Among 8 crystals of space group R3m that contain sulfur, one with a band gap of 0.86 eV, within 0.04 eV, is wanted. The calculations are done with LDA in VASP 6.6.1, candidate by candidate. From earlier calculations, the candidates have the following values of formation energy.

| candidate | formation energy (eV/atom) |
|---|---|
| Zn3BeHg3S7 | -0.5864 |
| Ga2CS | -0.0981 |
| Zn5Se2S3 | -0.7880 |
| BePbTeS | -0.5082 |
| MgZn4HgS6 | -0.8641 |
| BiSbS3 | -0.3874 |
| AgAuSeS | 0.1055 |
| MgZn3PbS5 | -0.8584 |

In earlier results for crystals of space group R3m that contain sulfur, the formation energy and the band gap mostly move in opposite directions, so a higher formation energy points to a smaller band gap. This guides the choice.

The search starts with AgAuSeS, which gives 0.00 eV.

The value lies below the target. We therefore choose a crystal with a lower formation energy, namely BePbTeS (-0.5082 eV/atom), which gives 0.00 eV.

Too low. The next choice is MgZn4HgS6, with a lower formation energy of -0.8641 eV/atom, and it yields 0.96 eV.

From a linear estimate, a formation energy of about -0.8270 eV/atom should hit the target. Of the remaining crystals, MgZn3PbS5 is closest at -0.8584 eV/atom, and its result is 0.68 eV.

The search ends without finding the crystal. As the rule guiding the search and the results so far suggest, its formation energy should be between -0.8641 eV/atom and -0.8584 eV/atom. No candidate that has not yet been tried lies in this interval. Of the crystals computed, MgZn4HgS6 gave the closest value, 0.96 eV.